The aim is to find the biaxial strain in the (001) plane at which the density of NiCu2Ag3Sn2 (Pm) reaches 9.343 g/cm³, within 0.007 g/cm³. Calculations with PET-OMat-S in UPET 0.3.1 are used to answer this. Runs can be performed at -2.25, -1.5, -0.75 and 0 %, and at no settings in between.

The first run, at 0 %, gives 9.290 g/cm³. At this point the result is too low. It is known that stretching a crystal usually lowers its density. This points the search toward -0.75 %, where the value is 9.342 g/cm³. Since this falls within the tolerance, the search is finished.